**Reaching a set volume per atom in MgZn2CdO4 (P3m1) by adjusting the biaxial strain in the (11-20) plane**

At which biaxial strain in the (11-20) plane does the volume per atom of MgZn2CdO4 (P3m1) come to 13.62 Å³, within 0.02 Å³? Calculations with PBE in Quantum ESPRESSO answer this. No values are stored for settings other than 0, +0.75, +1.5 and +2.25 %.

The search opens with a run at +2.25 %, which gives 13.66 Å³. So far the result is too high, and stretching a crystal usually gives it more volume. This points to +0.75 % as the next setting. It gives 13.46 Å³.

Since the results at +0.75 % and +2.25 % bracket the target, +1.5 % is tried next and gives 13.56 Å³. Although the target of 13.62 Å³ lies between the results for +1.5 % and +2.25 %, no available setting reaches it within the tolerance. These two settings are neighbours. The closest result belongs to +2.25 %, at 13.66 Å³, and interpolating linearly gives about +1.95 % for the target.